## Adjusting the mean nearest-neighbour distance of HgS (zinc blende) by share of Hg replaced by Pb

The question for HgS (zinc blende) is at which share of Hg replaced by Pb its mean nearest-neighbour distance reaches 2.83 Å, within 0.01 Å. We answer it with PBEsol calculations in the unnamed code. It is worth keeping in mind that the runs are limited to a fixed set of settings, namely 0, 25, 50, 75 and 100 %.

The search begins at 0 %, where the value is 2.54 Å. Since the first run, made at the end of the range, gave a value that was too low, every setting that could raise it lies on the same side. We take 50 % next and find 2.63 Å. That step was not large enough, although the direction was correct. At 75 %, further along, the result is 2.67 Å. We continue in the same direction to 100 %, since the last step did not go far enough, and obtain 2.83 Å. The search ends here after four runs. At 100 % the value is 2.83 Å, which meets the target.